Matching a wanted Young's modulus within a set of crystals of two elements

Which of 9 crystals of two elements has a Young's modulus of 80.66 GPa, within 4.00 GPa? We calculate the Young's modulus one candidate at a time with PET-OMAD-S in UPET 0.3.1. We start from the mean nearest-neighbour distance of each candidate, known from earlier calculations:

```
candidate    structure  mean nearest-neighbour distance (Å)
LiMg         CsCl type                                 2.95
BaPd2      cubic Laves                                 2.96
MgO        zinc blende                                 1.98
Si9Sn5             R3m                                 2.45
AlN          rock salt                                 2.02
CuI        zinc blende                                 2.58
CdCl2             Pnnm                                 2.59
AgPb3       Cu3Au type                                 3.36
IrSb3             Im-3                                 2.62
```

We choose candidates with one rule in mind: in earlier results for crystals of two elements, those with a larger mean nearest-neighbour distance mostly had a lower Young's modulus.

First up is AgPb3, which gives 22.21 GPa.

That's too low, so next is a crystal with a smaller mean nearest-neighbour distance: BaPd2, at 2.96 Å. It gives 77.93 GPa.

The result is close enough to 80.66 GPa, so we have found the crystal we were after.